**On the biaxial strain in the (010) plane needed for a given volume per atom in Si3Ge3SnC (Cm)**

To find the biaxial strain in the (010) plane that brings the volume per atom of Si3Ge3SnC (Cm) to 19.271 Å³ within 0.030 Å³, runs with PBEsol in GPAW 26.7.0 are made at several settings. Runs could be performed at -1.5, -0.75, 0, +0.75 and +1.5 % and at no other settings.

The first run, at +0.75 %, gives 19.605 Å³.

Here the value was too high, and stretching a crystal usually gives it more volume. The next setting chosen on that basis was 0 %, giving 19.435 Å³.

The last two runs, joined by a straight line, point to about -0.72 %. The closest available setting, -0.75 %, gives 19.272 Å³.

That result is within the tolerance, and no further runs were needed.